For Li2AgSn (F-43m), I searched for the pressure that sets its Drude plasma energy to 7.08 eV, within 0.04 eV, using PBEsol in GPAW 26.7.0. The settings available to me were limited to 0, 5, 10 and 20 GPa.

My first run, at 5 GPa, gives 6.89 eV.

The value is below the target. With only one point I cannot yet tell the direction, so my second run is at 10 GPa, giving 7.09 eV.

That is close enough to the target of 7.08 eV, so the search ends after two runs.

By interpolation between the runs, 7.08 eV itself lies at about 9.75 GPa.